The aim is the biaxial strain in the (110) plane at which the mean nearest-neighbour distance of KLaZrSnO6 (I-4) comes to 2.1880 Å, within 0.0010 Å. The runs use r2SCAN in VASP. The accessible settings are limited to -2, -1, 0, +1 and +2 %.

The first run, at 0 %, gives 2.1761 Å. The current value is too low, and stretching a crystal usually moves its atoms apart. This points to +1 % as the next setting. It gives 2.1844 Å. Still short of the target after a step in the right direction. Going on to +2 % gives 2.1910 Å. The search ends without a match. The neighbouring settings +1 % and +2 % give results on either side of 2.1880 Å, both outside the tolerance. +2 % comes closest, with 2.1910 Å. Linear interpolation puts the target at about +1.5 %.